## Matching a desired product of resistivity and mean free path within crystals that contain niobium

From a pool of 12 crystals that contain niobium, one candidate at a time is calculated with PBEsol in VASP 6.6.1, with the goal of finding a product of resistivity and mean free path of 4.4 ×10⁻¹⁶ Ω m² to within 1.0 ×10⁻¹⁶ Ω m².

The volume per atom of each candidate, known from earlier calculations, is listed below.

```
candidate	volume per atom (Å³)
NbPtRh2 (P4/mmm)	14.56
ZrNbB4 (Immm)	9.56
TaNb (P4/mmm)	17.56
Hf2NbCN2 (I4mm)	11.33
TiNbCN (R3m)	10.21
Nb2WCN2 (P3m1)	10.57
NbV (P4/mmm)	15.27
NbRuN (P4/nmm)	12.40
Ti2NbC3 (Immm)	10.29
NbRuSi (half-Heusler)	16.73
Nb2VN3 (P-6m2)	9.94
TaNb2CN2 (Amm2)	10.84
```

Previous results for crystals that contain niobium reveal an inverse correlation: those with a larger volume per atom mostly exhibit a smaller product of resistivity and mean free path. This informs the order of evaluation. We begin with Hf2NbCN2, for which the product of resistivity and mean free path is 8.8 ×10⁻¹⁶ Ω m². As this exceeds the target, a crystal with a larger volume per atom is chosen next: NbRuN, with 12.40 Å³, which gives 10.6 ×10⁻¹⁶ Ω m². The calculation for NbRuN runs against the rule of thumb, moving away from the target, so the volume per atom cannot be the only guide. We continue with the remaining candidates. Since the result lies above the target, the next candidate should have a larger volume per atom. The choice is NbPtRh2 (14.56 Å³), giving 10.0 ×10⁻¹⁶ Ω m². With the value too high, a larger volume per atom is sought, and NbV (15.27 Å³) is selected. It returns 4.8 ×10⁻¹⁶ Ω m². The target is reproduced within the tolerance, and this crystal is accordingly selected.